At which strain along [001] under uniaxial stress does Mg2Cd2Te3Se (Cm) reach a volume per atom of 32.64 Å³, within 0.02 Å³? We answer this with r2SCAN calculations in VASP. Only the settings -1.6, -0.8, 0, +0.8 and +1.6 % are available for runs.

At +0.8 %, the first result is 32.73 Å³. So far the result is too high. Given that stretching a crystal usually gives it more volume, -0.8 % is the natural next step, and it gives 32.55 Å³.

The linear estimate from the last two runs is about 0.00 %. At 0 %, the nearest setting available, the result is 32.64 Å³. That is close enough to the target of 32.64 Å³, and the search stops here.

The following table gives each run in turn, from first to last.

```
strain (%)  volume per atom (Å³)
0.8                        32.73
-0.8                       32.55
0                          32.64
```